**Which value of the strain along [001] under uniaxial stress brings TaNb3Ga4O16 (C2) to the wanted mean nearest-neighbour distance**

I wanted to find the strain along [001] under uniaxial stress at which TaNb3Ga4O16 (C2) has a mean nearest-neighbour distance of 1.9157 Å (tolerance 0.0008 Å), so I ran VASP 6.6.1 with r2SCAN at several settings. Of all the settings, only -3.6, -2.4, -1.2 and 0 % are open to me for runs.

Starting at 0 %, I got a value of 1.9220 Å. The last result was too high, and since stretching a crystal usually moves its atoms apart, -2.4 % was the sensible next setting. That run gave 1.9134 Å.

A linear estimate from the two latest runs gives about -1.8 %. The nearest available setting is -1.2 %, and there the result was 1.9172 Å. I could not find a setting within the tolerance. The target, 1.9157 Å, lies between what I got for -2.4 % and for -1.2 %, which are next to each other in the list. -1.2 % is closer, with 1.9172 Å, and linear interpolation suggests the target would be reached near -1.7 %.

The table below collects the runs described above, in the order in which I made them.

```json
[
  {"strain (%)": 0, "mean nearest-neighbour distance (Å)": 1.9220},
  {"strain (%)": -2.4, "mean nearest-neighbour distance (Å)": 1.9134},
  {"strain (%)": -1.2, "mean nearest-neighbour distance (Å)": 1.9172}
]
```